The search here runs through 14 crystals that contain silicon, looking for a band gap of 8.7 eV within 0.2 eV. Each candidate is calculated in turn with TASK, using GPAW. The atoms sit where a prior relaxation with PBEsol placed them.

Known values of mean atomic mass for all candidates are collected below.

```
candidate,mean atomic mass (u)
HfSiO4 (Cmmm),45.10
HfSi4C5 (I-4m2),35.09
SiGe5N8 (I-4),35.95
SiGe (P6_3/mmc),50.36
ZrHfSiGeO8 (Pm),41.54
ZrHfSiGeO8 (I-4),41.54
SiSe2 (I-42d),62.01
ZrSiGe2O8 (P2/m),32.71
Si4GeSn (I-4m2),50.61
Si5Ge4Sn3 (P3m1),65.59
TiNiSi (half-Heusler),44.88
SiO2 (I4_1/amd),20.03
SiSe2 (P3_121),62.01
HfSi2SnO8 (Pmmm),40.11
```

Guided by earlier results for crystals that contain silicon, the search relies on the finding that those with a higher mean atomic mass mostly show a smaller band gap.

The first candidate is SiGe, and its band gap comes out as 0.9 eV. Since the value is below the target, SiO2 follows, its mean atomic mass of 20.03 u being lower. It returns 8.6 eV. This is the crystal the search was looking for, found after two runs.